**Finding the pressure that gives CeO2 (fluorite) a chosen band gap**

At which pressure does the band gap of CeO2 (fluorite) come to 2.123 eV? The tolerance is 0.004 eV. To answer this, I ran MS2 calculations in VASP. Runs are possible only at the following settings: 0, 2, 4 and 6 GPa.

The first run, at 4 GPa, gives 2.186 eV. The first result is too high. It is not yet clear which way to go. To find out, a run at 0 GPa follows. It gives 2.125 eV. The target of 2.123 eV is met within the tolerance. The search took two runs.